Using LDA in FLEUR MaX-R8.1, we compute the Fermi velocity of 10 crystals of space group R-3m one by one until a candidate reaches 2.3 ×10⁵ m/s within 0.4 ×10⁵ m/s. The geometries stem from an earlier relaxation at the PBE level.

The following table gives the known mean atomic mass of each candidate.

```
candidate,mean atomic mass (u)
CoPt,127.0
Ni3Pd,70.6
ZrCuN2,45.7
EuAgO2,73.0
Hg2BiBr,172.5
NaDyS2,62.4
Cd2AsI,106.7
HfMoC2,74.6
InBi,161.9
MgCd3,90.4
```

We select candidates using earlier results for crystals of space group R-3m, in which a higher mean atomic mass mostly accompanies a higher Fermi velocity.

The search begins with Cd2AsI, which yields 5.8 ×10⁵ m/s.

The result lies above the target, which points to NaDyS2 with its lower mean atomic mass of 62.4 u. It yields 0.2 ×10⁵ m/s.

A linear estimate from the last two results places the target near a mean atomic mass of 79.0 u. The nearest remaining candidate, HfMoC2 with 74.6 u, yields 5.0 ×10⁵ m/s.

From a straight line through the two most recent results, the target corresponds to a mean atomic mass of about 67.7 u. The closest remaining crystal is Ni3Pd (70.6 u), with a result of 2.4 ×10⁵ m/s.

The crystal thus meets the target of 2.3 ×10⁵ m/s, and no further candidate is needed.